At which thickness of a film with (100) faces does the density of states near the Fermi level of TaMnGe4 (C2/m) reach 0.55 states/eV per atom, within 0.02 states/eV per atom? Calculations with PBEsol in VASP 6.6.1 answer this. Each run must use one of the following settings: 4.1, 8.2, 12.4 and 16.5 Å.

Starting at 4.1 Å, the result is 0.80 states/eV per atom. The first run used an end of the available range and gave a value above the target. Only settings on one side remain, so 8.2 Å is run next. It gives 0.67 states/eV per atom. The direction was right but the step too short. Going further, to 12.4 Å, gives 0.55 states/eV per atom. This is within the tolerance, so the search ends.

The table below lists all runs described above, in the order in which they were made.

<table>
<tr><th>thickness (Å)</th><th>DOS within 0.2 eV of the Fermi level (states/eV per atom)</th></tr>
<tr><td>4.1</td><td>0.80</td></tr>
<tr><td>8.2</td><td>0.67</td></tr>
<tr><td>12.4</td><td>0.55</td></tr>
</table>